Which of 11 crystals that contain strontium has a mean nearest-neighbour distance of 3.110 Å, within 0.040 Å? We calculated the mean nearest-neighbour distance with r2SCAN in the unnamed code, one candidate at a time. The known values of the mean atomic mass for the candidates are given in the following table.

```
candidate         structure  mean atomic mass (u)
Sr2TiSnO6              Pmm2                 43.78
SrHg2AsP               P4mm                118.94
Sr3EuSi8                R32                 53.29
SrTiN2                P-6m2                 40.88
SrHfO3                 Pnma                 62.82
SrSbO3     cubic perovskite                 51.48
SrC2                 I4/mmm                 37.21
Sr2CdWO6               Imm2                 56.75
BaSrTe2                R-3m                120.04
Sr4RhSbO8              C2/m                 50.22
SrIn2              P6_3/mmc                105.75
```

For crystals that contain strontium, earlier results indicate that the mean nearest-neighbour distance is mostly larger where the mean atomic mass is higher. The search made use of this relation. We began with Sr2CdWO6, for which the mean nearest-neighbour distance is 2.101 Å. To raise the result, we selected a crystal with a higher mean atomic mass: BaSrTe2, at 120.04 u. Its calculation yields 3.414 Å. Linear estimation from the two most recent results points to a mean atomic mass of about 105.39 u. Among the remaining crystals, SrIn2, with 105.75 u, is closest and gave 3.118 Å. Thus SrIn2, with a result of 3.118 Å, fulfils the target of 3.110 Å.